At what biaxial strain in the (0001) plane does the density of Ga3InCd2O8 (R-3m) equal 6.60 g/cm³ to within 0.01 g/cm³? This is determined by PBEsol calculations in Quantum ESPRESSO 7.5. Only the settings -1.2, 0, +1.2 and +2.4 % can be computed.

At 0 % the calculation yields 6.69 g/cm³. The current result is too high, and stretching a crystal usually lowers its density. The search therefore moves to +2.4 %. Result: 6.50 g/cm³. Assuming a straight line through the last two results, the target lies near +1.1 %. The run is made at the closest available setting, +1.2 %, and gives 6.60 g/cm³. The deviation from 6.60 g/cm³ is within the tolerance. The search is complete after three runs.